The search described here concerns the pressure at which the density of Hf2Ti3SiCN3 (Imm2) attains 8.006 g/cm³, allowing a deviation of 0.020 g/cm³. It relies on calculations with PBEsol, run in VASP 6.6.1. Calculations can be performed only at the following settings: 0, 1.5, 3, 4.5 and 6 GPa.

An initial calculation at 3 GPa yields 7.854 g/cm³. It is known that pressure raises the density. As the value at this stage is too low, the search proceeds to 4.5 GPa, which gives 7.931 g/cm³. A straight line fitted to the last two values meets the target at approximately 6.0 GPa. The run at 6 GPa, the setting closest to this estimate, returns 8.010 g/cm³. This agrees with the target within the tolerance, so no further calculation is required.

All of the runs are collected below, in the sequence in which they were made.

| pressure (GPa) | density (g/cm³) |
|---|---|
| 3 | 7.854 |
| 4.5 | 7.931 |
| 6 | 8.010 |